The target is a volume per atom of 12.103 Å³ for MgZnO2 (R3m), within 0.010 Å³. To find the biaxial strain in the (0001) plane that gives it, runs with WC in SIESTA were made. Runs are restricted to 0, +0.5, +1 and +1.5 %, and no intermediate settings can be computed.

At 0 %, the first run gives 11.956 Å³. It is known that stretching a crystal usually gives it more volume. As the current value is too low, the next setting is +0.5 %, and it gives 12.032 Å³.

Drawing a straight line through the last two results puts the target near +0.97 %, so the next run is at +1 %. It gives 12.104 Å³. With this, the search is complete after three runs.